**Finding the right share of Br replaced by Cl for a chosen band gap in PbBr2 (single layer)**

The goal is a band gap of 2.775 eV for PbBr2 (single layer), give or take 0.003 eV. The question is what share of Br replaced by Cl gets there. We use PBEsol calculations in PySCF to find out. The crystal structures were relaxed beforehand with a different method, PBE. Runs were possible at a fixed set of settings only. These were 0, 33.3, 50, 83.3 and 100 %.

The first run is at 50 %. It gives 2.812 eV. That is too high. One run does not show which way to go, so we try 33.3 %. It gives 2.783 eV. This is closer, but not there yet. We push on to 0 % and get 2.770 eV. No setting hits the target. 0 % and 33.3 % sit next to each other, and their results bracket 2.775 eV. Both miss by more than the tolerance allows. 0 % comes closest, at 2.770 eV. Drawing a straight line between them puts the target near 13 %.